The aim is to find the share of Si replaced by Bi at which Si (Pm-3m) has a lattice parameter a of 3.201 Å to within 0.020 Å, using r2SCAN in GPAW. Only 0, 25, 62.5, 87.5 and 100 % can be used as settings for the runs.

We started at 25 %, which gives 2.752 Å. The value lies below the target, so a second point at 62.5 % was calculated to fix the direction. It gives 3.029 Å.

Drawing a straight line through the last two results suggests about 86 %. The nearest setting we can use is 87.5 %, giving 3.190 Å. That is within the tolerance of the target, so the search stops here.